### Finding the pressure that gives C4S3Cl4 (P-1) a target minimum direct gap

At which pressure does the minimum direct gap of C4S3Cl4 (P-1) come to 1.89 eV, within 0.01 eV? Calculations with r2SCAN+D3(BJ) in VASP answer this. At present, the runs are limited to 0, 1.5, 3 and 4.5 GPa.

Starting at 0 GPa gives a value of 2.11 eV. With the first run at an extreme setting and a result above the target, there is no room to go further out. The search continues with 1.5 GPa and obtains 1.99 eV.

The last two runs, joined by a straight line, point to about 2.8 GPa. The nearest setting available is 3 GPa, and it gives 1.89 eV. With the target of 1.89 eV met within the tolerance, the search ends.

For reference, the runs described above appear in the following table in the sequence in which they were performed.

| pressure (GPa) | minimum direct gap (eV) |
|---|---|
| 0 | 2.11 |
| 1.5 | 1.99 |
| 3 | 1.89 |